### Identification of a crystal with a target bulk modulus among crystals of three elements

Calculations with SevenNet-l3i5 in SevenNet 0.13.0 are used to search 8 crystals of three elements for one with a bulk modulus of 41.92 GPa, within 7.00 GPa. Only one candidate is calculated at a time. For each candidate, the volume per atom has been calculated previously. These values are collected in the table.

| candidate | structure | volume per atom (Å³) |
|---|---|---|
| AlGa2As3 | Imm2 | 23.813 |
| ZrHfN2 | P4/mmm | 11.959 |
| CdAuP3 | C2/m | 20.597 |
| Lu2Zr2O7 | Fd-3m | 13.011 |
| AlW6Si | Pm-3 | 15.693 |
| Ga5AsP4 | R3m | 21.354 |
| MnNiP2 | P-3m1 | 12.533 |
| BaPt2Se3 | P4_12_12 | 27.715 |

Among crystals of three elements, a larger volume per atom has mostly been found to go with a lower bulk modulus. The choice of candidates is guided accordingly.

For Lu2Zr2O7, taken first, the bulk modulus comes out as 166.06 GPa.

A value above the target calls for a crystal with a larger volume per atom. The choice falls on Ga5AsP4 (21.354 Å³), which yields 69.07 GPa.

If the last two results are joined by a straight line, the target corresponds to a volume per atom of roughly 23.689 Å³. Among those not yet calculated, AlGa2As3 (23.813 Å³) is nearest, and the result is 61.48 GPa.

The value lies above the target. A candidate with a larger volume per atom is therefore needed, and BaPt2Se3, with 27.715 Å³, is calculated, giving 45.91 GPa.

This result is within the tolerance of the target, so the search among the crystals is complete.